## Finding a target density among crystals that contain nitrogen

The goal is a density of 4.9 g/cm³, with a tolerance of 0.4 g/cm³. We go through 12 crystals that contain nitrogen one at a time and calculate the density with PET-OMAD-S in UPET. The following table gives the mean atomic mass of the candidates, known before the search.

```
candidate    structure  mean atomic mass (u)
Sc2GaBN4          P3m1                 28.31
Zr2VCN2           I4mm                 45.57
ScAl2GaB2N6         Cm                 22.86
Mg4PNCl2         I-4m2                 26.64
Ti4C3N            R-3m                 30.19
MgTiIn2N4        P-6m2                 44.73
HfTi3N2           Amm2                 58.35
Hf2CN               C2                 95.75
Ta2WMoN4          P3m1                 87.21
MoSiN2          P4/mmm                 38.01
Sc3ZrN4          Pm-3m                 35.27
CuCSN              R3m                 30.41
```

For crystals that contain nitrogen, earlier results indicate that the mean atomic mass and the density mostly rise together. The search therefore picks candidates by their mean atomic mass.

First, we calculate Sc2GaBN4 and obtain 4.1 g/cm³.

This is too low, so the next candidate has a higher mean atomic mass: Sc3ZrN4, at 35.27 u. It gives 5.2 g/cm³.

The search therefore ends with this crystal as the one sought.